**Search among crystals with the wurtzite structure for a crystal with a set Young's modulus**

Among 9 crystals with the wurtzite structure, a crystal with a Young's modulus of 31.03 GPa, within 3.00 GPa, is sought. Candidates are calculated one after the other with SevenNet-l3i5+D3(BJ) in SevenNet 0.13.0.

Earlier calculations provide the volume per atom of every candidate, as shown below.

```
candidate  volume per atom (Å³)
SiC                        10.3
ZnS                        19.5
CdSe                       28.8
AlAs                       22.8
InAs                       28.5
GaAs                       22.9
ZnO                        12.2
CdTe                       34.8
CdS                        25.3
```

For crystals with the wurtzite structure, it is known from earlier results that a larger volume per atom mostly goes with a lower Young's modulus. Candidates are chosen with this in mind. A first calculation was made for CdS, giving 35.39 GPa. That is too high, so the next candidate should have a larger volume per atom: InAs, with a volume per atom of 28.5 Å³. It gives 55.35 GPa. With InAs, the result moved in the wrong direction, contrary to the rule of thumb. The volume per atom alone is evidently not decisive, and the search was carried on. Since the result was too high, CdSe was chosen next for its larger volume per atom of 28.8 Å³. A value of 32.75 GPa was obtained. The result matches the target, 31.03 GPa, and this crystal is accepted. The search is completed after three runs.